### Identification of a crystal with a specified band gap among crystals that contain silicon

The aim is to identify which of 11 crystals that contain silicon has a band gap of 6.1 eV within 0.2 eV. Candidates are calculated one after another with RPBE in VASP. The crystal structures used here had been relaxed beforehand with PBEsol.

For all candidates, the mean atomic mass is available in advance, as listed below.

```
candidate   structure  mean atomic mass (u)
Hf2TiNbSi4       Pmmm                    76
CsAlSiO4           C2                    36
Sc2Ga2SiO8       C2/m                    30
Co8Si3Ge           Pm                    52
TaSi3C4          P3m1                    39
ScHfSi       P6_3/mmc                    84
SiGeSnPbO8       Imm2                    46
ZnSiO3           Imm2                    28
NbSi2C3          P3m1                    31
Si3Ge2           C2/m                    46
Al2SiO5          C2/c                    20
```

In earlier results for crystals that contain silicon, the band gap is mostly smaller when the mean atomic mass is higher. The selection of candidates is based on this.

For NbSi2C3, the first candidate, the calculated band gap is 0.0 eV. The last result falls short of the target. A candidate with a lower mean atomic mass is therefore calculated: Al2SiO5 (20 u), which yields 6.0 eV. With this result inside the tolerance, the crystal is identified as the one sought, after two runs.